For CaLi4B2O6 (Pnnm), the biaxial strain in the (100) plane is sought at which the volume per atom comes to 10.482 Å³, within 0.040 Å³. Each run is a calculation with PBE in VASP 6.6.1. The set of settings at which calculations were possible is limited to -1.5, 0, +1.5 and +3 %.

The first calculation, at +1.5 %, gives 10.404 Å³.

The search has so far produced a value that is too low. As stretching a crystal usually gives it more volume, the next run is made at +3 %, which returns 10.614 Å³. The search ends without a suitable setting. Although 10.482 Å³ lies between the results for +1.5 % and +3 %, which are adjacent among the available settings, both fall outside the tolerance. Of these, +1.5 % comes closest, giving 10.404 Å³, and a straight line between the two results would reach the target near +2.1 %.